This workflow looks for the pressure that brings the density of PtSe2 (CdI2 type) to 10.27 g/cm³, with a tolerance of 0.01 g/cm³. The calculations use LDA in VASP 6.6.1. Only the settings 0, 0.5, 1, 1.5 and 2 GPa can be computed.

At 1.5 GPa, the first calculation gives 10.31 g/cm³. Because pressure raises the density, and the value so far is too high, the workflow moves to 1 GPa. This run gives 10.25 g/cm³. The search ends without a setting inside the tolerance. Between 1 GPa and 1.5 GPa, two adjacent settings, the result passes through 10.27 g/cm³, yet neither run is close enough. The nearer one is 1 GPa, giving 10.25 g/cm³, and a linear estimate puts the target at roughly 1.17 GPa.